Which of 12 crystals that contain lutetium has a minimum direct gap of 3.942 eV, within 0.100 eV? The minimum direct gap is calculated with rSCAN in VASP, one candidate at a time. The crystal structures had been relaxed with PBE before these calculations.

Known mean atomic mass of the candidates:

| candidate | structure | mean atomic mass (u) |
|---|---|---|
| LaLuAl2O6 | P4/mmm | 46 |
| Lu2ZrS2N2 | P-6m2 | 76 |
| LuY3O6 | R3 | 54 |
| LaLuAl2O6 | P-3m1 | 46 |
| LaLuAl2O6 | Imm2 | 46 |
| LuAlO3 | R3c | 50 |
| Lu2MgO4 | I4/mmm | 63 |
| LaLuO3 | P3m1 | 72 |
| La2LuYO6 | P3m1 | 64 |
| LuNbO4 | P-4m2 | 55 |
| LuAlO3 | I4/mcm | 50 |
| LuTaO4 | P-4m2 | 70 |

Earlier results for crystals that contain lutetium show that a higher mean atomic mass mostly goes with a smaller minimum direct gap. This guides the choice of candidates.

Starting with LuTaO4 gives a minimum direct gap of 3.235 eV.

The result lies below the target, so La2LuYO6 is tried next, as its mean atomic mass is lower (64 u). It gives 4.030 eV.

This is within the tolerance, and the search stops at this crystal after two runs.